Pressure needed for a given mean nearest-neighbour distance in ZrPbSeO2 (P4/mmm)

The aim is to find the pressure at which ZrPbSeO2 (P4/mmm) has a mean nearest-neighbour distance of 2.300 Å, within 0.006 Å. Method: MACE-MPA-0 in MACE 0.3.16. The search is limited to 0, 5, 10, 15 and 20 GPa, as runs at other settings are not possible.

At 0 GPa the result is 2.414 Å.
So far the result is too high. Because pressure usually brings the atoms closer together, the search moves to 5 GPa, which gives 2.372 Å.
By a straight line through the last two points, the target lies at about 13.6 GPa. 15 GPa is the nearest setting and gives 2.323 Å.
A straight line through the two latest runs points to about 19.7 GPa. The run at 20 GPa, closest to it, gives 2.303 Å.
The result lies within the tolerance, so no further run is needed.